Locating a target shear modulus among crystals that contain indium

The search is for a crystal among 12 crystals that contain indium whose shear modulus is 55 GPa, within 2 GPa. Candidates are calculated one at a time with PET-OMat-S+D3(BJ) in UPET.

From earlier calculations, the mean nearest-neighbour distances of the candidates are as follows.

```
candidate           mean nearest-neighbour distance (Å)
GaIn4P5 (Cm)                                       2.47
Ga3InSe4 (Pm)                                      2.50
In6TeSe3S2 (Cm)                                    2.63
In2BN3 (Cmc2_1)                                    1.78
GaInS3 (Cc)                                        2.30
Ga2InSb3 (P3m1)                                    2.68
Al3InSbAsP2 (Pm)                                   2.43
In4Sb4Te10SeS (P1)                                 2.87
GaIn2Sb3 (I-4m2)                                   2.75
ScIn5N6 (P31m)                                     2.14
InAlSb2 (P3m1)                                     2.71
InBi2SbTe6 (Cm)                                    3.02
```

Previous results for crystals that contain indium show mean nearest-neighbour distance and shear modulus mostly moving in opposite directions, those with a larger mean nearest-neighbour distance having a lower shear modulus. This guides the selection.

For In2BN3, the first candidate, the calculated shear modulus is 92 GPa.

The value exceeds the target, so the search moves to a larger mean nearest-neighbour distance, taking GaInS3 (2.30 Å). Its result is 19 GPa.

A linear estimate from the last two results places the target near a mean nearest-neighbour distance of 2.04 Å. The closest remaining candidate is ScIn5N6, at 2.14 Å, which yields 54 GPa.

With this result the search is complete after three runs, and this crystal is the one sought.